# Finding the biaxial strain in the (0001) plane that gives ZrSnSe2S2 (P3m1) a target strain normal to the plane

At which biaxial strain in the (0001) plane does the strain normal to the plane of ZrSnSe2S2 (P3m1) reach -1.49 %, within 0.20 %? We answer this with rev-vdW-DF2 calculations in VASP. Only -2.4, -1.2, +1.2 and +2.4 % can be chosen as settings for a run.

The first run, at -2.4 %, gives 1.46 %. So far the result is too high. We know that a crystal that is stretched in a plane usually gets thinner across it, and this tells us which side to move to. The next setting is -1.2 %, and it gives 0.75 %. The linear estimate from the two latest results is about +2.6 %. The closest setting to that is +2.4 %, which gives -1.61 %. That is within the tolerance, and the search ends here.